Among 12 crystals of three elements, we look for one with a density of 7.686 g/cm³ within 0.200 g/cm³. The density is calculated for one candidate at a time with PW91 in VASP.

Below, each candidate is listed with its known mean atomic mass.

```
candidate  structure  mean atomic mass (u)
YHSe           P-6m2                  56.3
TiMoC          I-4m2                  51.9
Cu2AuSn3       P-3m1                 113.4
ZrSi3O8         P2/m                  25.3
VOs2Si       Heusler                 114.9
YTaO4          P-4m2                  55.6
NaCrSe2         R-3m                  58.2
GaAuSe2         P3m1                 106.2
Na3LiBr4       P-43m                  49.4
AlCo2Mo       P4/mmm                  60.2
MgIn2O4       spinel                  45.4
Ca2OsH6        Fm-3m                  30.7
```

Among crystals of three elements, a higher mean atomic mass mostly goes with a higher density. This is known from earlier results. We use it to choose the next candidate.

Candidate 1 is VOs2Si. Its density is 14.180 g/cm³.

Too high a result calls for a lower mean atomic mass. The candidate Na3LiBr4, at 49.4 u, gives 2.466 g/cm³.

The value lies below the target. The next choice is GaAuSe2, with a higher mean atomic mass of 106.2 u. It gives 6.586 g/cm³.

This result is too low, so the next candidate should have a higher mean atomic mass. It is Cu2AuSn3, with a mean atomic mass of 113.4 u, and gives 9.035 g/cm³.

By the search rule and the results so far, the wanted crystal should have a mean atomic mass from 106.2 u to 113.4 u. Among the untried candidates, none has a mean atomic mass in this range. The search therefore ends here. The closest result is 6.586 g/cm³, obtained for GaAuSe2.